This entry searches 10 crystals that contain palladium for one with a band gap of 0.52 eV, within 0.10 eV. Candidates are calculated one by one with HSE06@PBE in GPAW. Relaxation of the structures was done earlier, with PBEsol. The table lists the mean atomic mass of all candidates, known beforehand.

| candidate | mean atomic mass (u) |
|---|---|
| Cs2PdBr4 (P4/mmm) | 98.84 |
| Ca4PdO6 (R-3c) | 32.98 |
| HfPdSn (half-Heusler) | 134.54 |
| Rb4PdPtC4 (P-3m1) | 69.14 |
| Ca4PdSe6 (R-3c) | 67.32 |
| Ca4PdS6 (R-3c) | 41.74 |
| K2PdF4 (P4/mmm) | 37.23 |
| BaSrPdO3 (Imm2) | 63.23 |
| Na2PdF6 (Fm-3m) | 29.60 |
| Cs2PdF6 (Fm-3m) | 54.03 |

For crystals that contain palladium, earlier results indicate that the band gap is mostly smaller where the mean atomic mass is higher. The search uses this to decide which candidate to try. Ca4PdS6 is calculated first. It gives 1.31 eV. Too high. Next is a crystal with a higher mean atomic mass, BaSrPdO3 at 63.23 u. Result: 2.12 eV. The result for BaSrPdO3 moved away from the target, against the rule of thumb. So the mean atomic mass is not all that counts. The search goes on. To bring the value down, the next candidate is Cs2PdBr4, with a higher mean atomic mass of 98.84 u. Its result is 2.87 eV. For Cs2PdBr4, the value moved the wrong way. The mean atomic mass is not the only factor. The search goes on. With the value too high, HfPdSn is tried next for its higher mean atomic mass of 134.54 u. Result: 0.49 eV. This crystal meets the target. Done.